Films that contain scandium: a search by electron affinity

Which of these 13 films that contain scandium has an electron affinity of 2.08 eV, within 0.10 eV? We calculate the electron affinity for one candidate at a time, using r2SCAN in VASP. A different method, PBEsol, was used earlier to relax the crystal structures. Here is the band gap for each candidate, as found in earlier calculations:

```
candidate         crystal structure                     film  band gap (eV)
Ba9Sc2GaN9(0001)                  –   8 Å, Sc at the surface            0.6
Sc2BiBrO4(101)               P4/mmm                    3.6 Å            2.7
YScAlN3(11-20)                 P3m1                    6.4 Å            1.8
ScAl2InN4(010)                    –  12 Å, Sc at the surface            1.6
Sc2GeTe3Se(010)                Imm2                    8.7 Å            0.4
Sc2GeTe4(100)                 I-4m2                   14.6 Å            0.6
ScInN2(110)                  P4/mmm                   11.4 Å            0.4
Sc2GaN3(110)                 I4/mmm                    8.8 Å            1.5
ScN(001)                  rock salt                    9.0 Å            0.4
Sc5AlN6(10-10)                 P31m                    5.4 Å            1.2
YScInN3(100)                   C2/m                    9.8 Å            1.1
ScGaInN3(11-20)                P3m1                    6.3 Å            0.2
Y2ScAlN4(010)                  C2/m                    8.1 Å            0.9
```

We can use a trend seen in earlier results for films that contain scandium. Those with a larger band gap mostly have a smaller electron affinity, which tells us where to look.

We begin with Sc2GaN3(110), and the result is 2.50 eV. To bring the value down, we go to a crystal with a larger band gap: YScAlN3(11-20), at 1.8 eV. This gives 1.69 eV. Following a straight line through the two latest results, we want a band gap near 1.7 eV. ScAl2InN4(010), with 1.6 eV, is the closest one left. It gives 2.08 eV. We have found our crystal, so the search is finished.